# Screening sheets that contain hafnium by ionisation energy

Which of 14 sheets that contain hafnium has an ionisation energy of 5.831 eV, within 0.070 eV? Candidates are calculated one by one with PBE in VASP 6.6.1. Mean nearest-neighbour distance of the candidates, from earlier calculations:

| candidate | mean nearest-neighbour distance (Å) |
|---|---|
| Hf2TeSeS2 | 2.6263 |
| ZrHfTiSnS8 | 2.5054 |
| Hf2SnSeS5 | 2.5581 |
| HfMoSnS6 | 2.4715 |
| HfSn2S6 | 2.5741 |
| ZrHfPtS6 | 2.4666 |
| ZrHf2SeS5 | 2.5641 |
| HfNCl | 2.3297 |
| HfSeS | 2.5956 |
| HfS3 | 2.3383 |
| Hf4Se5S3 | 2.5992 |
| ZrHf3Te4Se4 | 2.7528 |
| ZrHf2S6 | 2.5542 |
| ZrHfSeS3 | 2.5763 |

The choice follows a trend seen before in sheets that contain hafnium. A larger mean nearest-neighbour distance there mostly means a lower ionisation energy.

ZrHfPtS6 is run first and gives 6.347 eV. The result is above target, so ZrHf2SeS5, with a larger mean nearest-neighbour distance of 2.5641 Å, is next. It gives 6.130 eV. Result too high. Next candidate Hf2TeSeS2, mean nearest-neighbour distance 2.6263 Å, larger than before. Result 4.893 eV. Linear estimate: mean nearest-neighbour distance near 2.5791 Å. ZrHfSeS3, at 2.5763 Å, is nearest among those left and gives 6.129 eV. From a linear estimate, the target lies at a mean nearest-neighbour distance of about 2.5884 Å. HfSeS has 2.5956 Å and yields 5.820 eV. Match found after five runs: this is the crystal that was sought.